The study searches 8 crystals that contain oxygen for one with a band gap of 0.96 eV, within 0.09 eV. We compute the band gap for one candidate after another, using LDA in the unnamed code. A relaxation with r2SCAN precedes these calculations and fixes the structures. Each candidate comes with a known mean atomic mass, listed below.

```
candidate   structure  mean atomic mass (u)
Ba2NbRuO6      P4/mmm                  56.5
GaInCu2O4        C2/m                  47.0
ZrTi2Pb3O9       Cmmm                  63.5
TaSn2BiO6        Amm2                  72.3
ZrNb2Pb3O9       Cmmm                  69.5
Ba2TiRuO6      P4/mmm                  52.0
Ba2ZrRuO6      P4/mmm                  56.3
ZrHf2Pb3O9       Cmmm                  80.9
```

Earlier results for crystals that contain oxygen show that those with a higher mean atomic mass mostly have a larger band gap. This guides the choice of candidates.

For ZrNb2Pb3O9, the first candidate, we obtain a band gap of 0.00 eV. The result falls short of the target. We therefore pick ZrHf2Pb3O9, whose mean atomic mass is higher at 80.9 u, and obtain 2.37 eV. A linear estimate from the last two results suggests a mean atomic mass of about 74.1 u. Among those left, TaSn2BiO6 is closest with 72.3 u. Its result is 2.28 eV. After three runs, the search ends without a match. The results so far and the search rule place the mean atomic mass of the wanted crystal between 69.5 u and 72.3 u, yet none of the untried candidates falls in that range. The closest result belongs to ZrNb2Pb3O9, at 0.00 eV.